For LiH2N (I-4), a density of 1.32 g/cm³ is targeted, with a tolerance of 0.01 g/cm³. The pressure is varied, and each setting is calculated with PBEsol in VASP. The calculations are available only at the following settings: 0, 2, 4 and 6 GPa.

The initial setting is 0 GPa. It gives 1.25 g/cm³. The value obtained so far was too low. It is known that pressure raises the density. The next run therefore used 4 GPa, on the side this points to. It gave 1.39 g/cm³. A linear estimate from the last two results points to about 2.0 GPa. The run at 2 GPa, the closest available setting, gives 1.33 g/cm³. This value is within the tolerance. The search ends after three runs.